The search described here concerns the strain along [1-100] under uniaxial stress at which the mean nearest-neighbour distance of GaN (wurtzite) attains 1.939 Å, allowing a deviation of 0.001 Å. It relies on calculations with PET-OMAD-S, run in UPET 0.3.1. The set of permitted settings comprises -2.4, -1.2, 0, +1.2 and +2.4 % and nothing beyond these.

An initial calculation at +2.4 % yields 1.953 Å.

It is known that stretching a crystal usually moves its atoms apart. As the value at this stage is too high, the search proceeds to 0 %, which gives 1.946 Å.

A straight line fitted to the last two values meets the target at approximately −2.4 %. The run at −2.4 %, the setting closest to this estimate, returns 1.931 Å.

According to a linear estimate from the last two runs, the target lies at about −1.1 %. The calculation is carried out at −1.2 %, the nearest available setting, and produces 1.938 Å.

This value lies within the tolerance, and the search concludes.